Searching crystals of space group R3m that contain nitrogen for a wanted formation energy

Among 12 crystals of space group R3m that contain nitrogen, the aim is one with a formation energy of −0.65 eV/atom, within 0.05 eV/atom. Candidates are calculated one after another with PBE in the unnamed plane-wave code.

Earlier calculations already give the volume per atom of every candidate. They are listed below.

| candidate | volume per atom (Å³) |
|---|---|
| AlGa7P6N2 | 18.387 |
| HfTi4Nb2N7 | 10.264 |
| HfTaCN | 11.560 |
| ZnCuIN | 18.006 |
| AlGa7Sb6N2 | 25.172 |
| ZnCdIN | 19.763 |
| TiNb4CN4 | 10.685 |
| Mg4Si3SnN8 | 11.852 |
| MgSnN2 | 14.483 |
| AlGa7As6N2 | 20.436 |
| ZrTa2Nb2N5 | 11.035 |
| Ga2In3N5 | 14.335 |

Earlier results for crystals of space group R3m that contain nitrogen show that those with a larger volume per atom mostly have a higher formation energy. I used this to choose the candidates.

1. First candidate: MgSnN2, giving −0.20 eV/atom.
2. Above the target. ZrTa2Nb2N5 has a smaller volume per atom, 11.035 Å³, and gives −1.07 eV/atom.
3. A straight line through the last two results puts the target at a volume per atom of about 12.700 Å³. Of those left, Mg4Si3SnN8 comes nearest (11.852 Å³), and it gives −0.63 eV/atom.

So the answer is Mg4Si3SnN8: its value of −0.63 eV/atom is close enough to −0.65 eV/atom.